**The share of Ag replaced by Au that brings YMgAg (P-62m) to the wanted lattice parameter c**

The task is to find the share of Ag replaced by Au at which YMgAg (P-62m) has a lattice parameter c of 4.448 Å, within 0.020 Å. I use PBEsol calculations in the unnamed plane-wave code for it. The available runs cover 0, 33.3, 66.7 and 100 %, with nothing in between.

My first run is at 100 %. It gives 4.392 Å. A value below the target came from the very first run, which used an extreme setting. Only the settings on the opposite side are left, and 66.7 % is tried next, giving 4.443 Å. This meets the target 4.448 Å within the tolerance, so no further runs are needed.